## Looking through crystals that contain yttrium for the right effective electron mass

The question was which of 16 crystals that contain yttrium has an effective electron mass of 1.4 mₑ, within 0.1 mₑ. I calculated the effective electron mass one candidate at a time with PBEsol in GPAW. Earlier calculations already give the band gap of every candidate, listed below.

| candidate | structure | band gap (eV) |
|---|---|---|
| YScTa2O8 | P1 | 3.27 |
| YAlN2 | P4/mmm | 0.52 |
| YGaN2 | R-3m | 1.46 |
| YTaO4 | P2_1 | 3.08 |
| YInPb2Se5 | Cmc2_1 | 1.24 |
| YGa2InO6 | R3 | 2.41 |
| KY2AgO4 | C2/m | 2.02 |
| Y2Si2O7 | C2/m | 4.85 |
| Y4Hf2TiSnO14 | C2/m | 2.99 |
| YTaO4 | P2/c | 3.97 |
| YScAg2S4 | Cmm2 | 0.98 |
| CsYCdSe3 | Cmcm | 2.07 |
| YScAg2H8 | I-4 | 0.79 |
| Y4TaNb2SbO16 | C2 | 3.27 |
| Y2InCu3O6 | C2/m | 1.88 |
| Y2Sc2InN5 | P1 | 0.72 |

For crystals that contain yttrium, previous results suggest that the band gap and the effective electron mass mostly rise together. Candidates with a larger band gap should therefore have a larger effective electron mass, and I chose on that basis. I started with YGaN2, which gave 0.4 mₑ. Since the result was too low, I moved to a crystal with a larger band gap, YTaO4 (P2_1) (3.08 eV), and got 1.4 mₑ. That matches the target of 1.4 mₑ, so the search among the crystals ended here after two runs.